From 16 crystals that contain ruthenium, a crystal with a mean nearest-neighbour distance of 2.6637 Å, within 0.0100 Å, is to be found. Candidates are calculated singly with LDA in SIESTA.

For each candidate, the known mean atomic mass is given in the following table.

\begin{tabular}{lrr}
\hline
candidate & structure & mean atomic mass (u) \\
\hline
TaCoIrRu & Pmmm & 133.3 \\
NiPdPtRu & Pmmm & 115.3 \\
RuMoCN & P6\_3mc & 55.8 \\
Co2Ag3Ru & P2/m & 90.4 \\
Al2NiRu & P4/mmm & 53.4 \\
VRuSi & half-Heusler & 60.0 \\
Al3NiCuRu & Cmcm & 50.7 \\
CoPtRu2Si4 & Pm & 71.1 \\
Al2Ru & Fddd & 51.7 \\
Pt3Ru3W2 & P-6m2 & 157.0 \\
Nb2Al3CuRu4 & Amm2 & 73.5 \\
Nb3Co3Ru5Mo & Pmm2 & 88.1 \\
IrRu & R-3m & 146.6 \\
Ir3RuSe8 & R-3 & 109.1 \\
CoNiRuSi6 & Imm2 & 43.0 \\
Al2CoRu & Heusler & 53.5 \\
\hline
\end{tabular}

The choice is guided by a trend seen in earlier results for crystals that contain ruthenium: the mean atomic mass and the mean nearest-neighbour distance mostly rise together. For RuMoCN, the first candidate, the mean nearest-neighbour distance comes out as 2.0533 Å. The result is too low. Pt3Ru3W2, whose mean atomic mass is higher at 157.0 u, follows and gives 2.6892 Å. The linear estimate based on the last two results is a mean atomic mass of 152.9 u. IrRu, with 146.6 u, is the closest candidate left, and 2.6675 Å is obtained. The crystal sought is thus identified after three runs.